For InP (wurtzite), we search for the share of P replaced by As that gives a lattice parameter b of 7.399 Å within 0.010 Å, using PBE in GPAW 26.7.0. For this question, the data set offers runs at 0, 25, 50, 75 and 100 % and nowhere else.

Starting at 100 %, the calculation gives 7.541 Å. A value that is too high at the outermost setting leaves only one direction open. The search therefore tries 75 % next and obtains 7.473 Å. A straight line through the last two runs reaches the target at about 48 %. The nearest available setting is 50 %, which gives 7.406 Å. This value falls within the tolerance of the target, so the search ends here after three runs.

All runs mentioned above appear in the table below, from first to last.

| share replaced (%) | b (Å) |
|---|---|
| 100 | 7.541 |
| 75 | 7.473 |
| 50 | 7.406 |